The search covers 11 crystals of space group P3m1 that contain selenium. Its aim is a maximum zone-centre phonon frequency without LO shift of 244.12 cm⁻¹, within 10.00 cm⁻¹. Each step is one calculation with LDA in CP2K.

The candidates and their known mean atomic masses are listed below.

```
candidate   mean atomic mass (u)
Hg4TeSe3                  145.86
SnPbSeC                   104.22
Bi2SbSe3                  129.44
Cd2Hg2SeS3                100.14
Ga2TeSe                    86.50
Sn4Se3S5                   72.67
In4TeSeS2                  91.25
CuSbSe2                    85.81
Pb4TeSeS2                 137.44
Al4TeSeS2                  47.33
Ge2SnTe2Se                 99.69
```

Among crystals of space group P3m1 that contain selenium, a higher mean atomic mass mostly goes with a lower maximum zone-centre phonon frequency without LO shift. This rule comes from earlier results. It is used to pick the next candidate.

1. First, Ge2SnTe2Se is calculated. It gives 177.72 cm⁻¹.
2. A result that is too low calls for a lower mean atomic mass. The candidate CuSbSe2 has 85.81 u. It yields 239.52 cm⁻¹.

This result meets the target of 244.12 cm⁻¹. The search ends with this crystal.